The biaxial strain in the (001) plane at which Sc4InN5 (I4/m) reaches the wanted volume per atom

To find the biaxial strain in the (001) plane that gives Sc4InN5 (I4/m) a volume per atom of 12.047 Å³ (within 0.020 Å³), I ran VASP 6.6.1 with r2SCAN at several settings. The calculations can only be done at -1, 0, +1 and +2 %, so those are the values to pick from.

First I tried 0 %. The result was 11.716 Å³. We are too low at this point. It is known that stretching a crystal usually gives it more volume. That points to +2 %, which gives 12.036 Å³. This lies within the tolerance of the target. The search took two runs.